### Ta4Ru2N3 (C2/m): setting the density by biaxial strain in the (001) plane

Target: a density of 14.052 g/cm³ for Ta4Ru2N3 (C2/m), within 0.010 g/cm³. The setting varied is biaxial strain in the (001) plane, and each run uses PBEsol in VASP 6.6.1. Only the following settings can be calculated: -0.75, 0, +0.75 and +1.5 %.

A first run at 0 % yields 14.263 g/cm³. Current value: too high. As stretching a crystal usually lowers its density, the search turns to +1.5 %, which returns 14.057 g/cm³. The result is close enough to the target, and no further runs are needed.